# Tuning the volume per atom of Si (diamond) by biaxial strain in the (110) plane

This entry determines, by LDA calculations in CP2K, the biaxial strain in the (110) plane at which Si (diamond) attains a volume per atom of 19.3 Å³ within 0.1 Å³. The available settings are limited to -1, 0, +1 and +2 %. No other settings can be run.

I start at 0 % and obtain 19.6 Å³. So far the result is too high. It is known that stretching a crystal usually gives it more volume. This points me to -1 %, and that run gives 19.3 Å³. The result falls inside the tolerance, and I stop the search at this point.